Which share of Sr replaced by Pb puts the band gap of SrTe (rock salt) where I want it

I want to find the share of Sr replaced by Pb at which the band gap of SrTe (rock salt) reaches 0.68 eV, within 0.05 eV, using PBEsol calculations in VASP 6.6.1. Runs are possible at 0, 25, 50, 75 and 100 % and at no other setting.

I started at 25 % and got 1.31 eV. Above target. One run is not enough to choose a direction, so next is 0 %, giving 1.55 eV. Drawing a straight line through the last two points puts the target near 91 %. At 100 %, the nearest available, the result is 0.65 eV. Good enough: the result is within tolerance, and I made three runs in total.